The question is which share of Cs replaced by K gives CsAgF3 (I4/mcm) a density of 5.0 g/cm³, within 0.1 g/cm³. It was answered by calculations with PBEsol in Quantum ESPRESSO. Calculations are available only at the following settings: 0, 25, 50, 75 and 100 %.

At 75 %, the starting point, the result is 4.6 g/cm³. Too low so far, and one point is not enough to choose a direction. The second run, at 25 %, gives 5.4 g/cm³.

From the last two runs, a linear estimate places the target at about 50 %. At 50 %, the closest available setting, the result is 5.0 g/cm³. The search is finished: the result lies within the tolerance, reached in three runs.